To identify which of 12 crystals of three elements has a transverse speed of sound of 5.4 km/s within 0.1 km/s, we compute the transverse speed of sound of individual candidates sequentially with PBEsol in VASP.

Previously calculated values of the volume per atom are available for all candidates and are reported in the table that follows.

\begin{tabular}{lr}
\hline
candidate & volume per atom (Å³) \\
\hline
Ca2PCl (R-3m) & 24.6 \\
Ti3Ru2W (P4/mmm) & 14.6 \\
MgNi2Te3 (P6\_322) & 20.1 \\
Th2ZrO6 (P-3m1) & 13.2 \\
V2SnC (P6\_3/mmc) & 13.2 \\
ZrV2C3 (I4/mmm) & 10.2 \\
CsBrO3 (R3m) & 19.6 \\
AgIr2W (P4/mmm) & 15.1 \\
PdPtTe4 (P2\_1/c) & 23.8 \\
CaSnO3 (cubic perovskite) & 13.0 \\
KNaBr2 (P4/mmm) & 31.1 \\
Ga3AsP2 (Imm2) & 20.9 \\
\hline
\end{tabular}

The choice of the next candidate is informed by earlier results for crystals of three elements, in which the transverse speed of sound tends to be lower where the volume per atom is larger.

The initial candidate, CsBrO3, returns a transverse speed of sound of 1.5 km/s. With the result too low, ZrV2C3 is selected for its smaller volume per atom (10.2 Å³). Its calculated value is 5.4 km/s. With this result, the desired crystal has been found after two runs in total.